The aim was a volume per atom of 13.15 Å³ for PbO2 (Pa-3), with a tolerance of 0.01 Å³, reached by varying the strain along [001] under uniaxial stress. All runs were done in VASP 6.6.1 at the r2SCAN level. Runs were available for 0, +1.5, +3 and +4.5 %, and only for these.

At 0 %, the starting point, the result was 12.96 Å³. It is known that stretching a crystal usually gives it more volume. With the value too low, +1.5 % was chosen next and gave 13.02 Å³. From the last two runs, a linear estimate placed the target near +4.8 %. Since +4.5 % was the closest available setting, it was used, giving 13.15 Å³. The result lay within the tolerance of the target, so no further runs were made.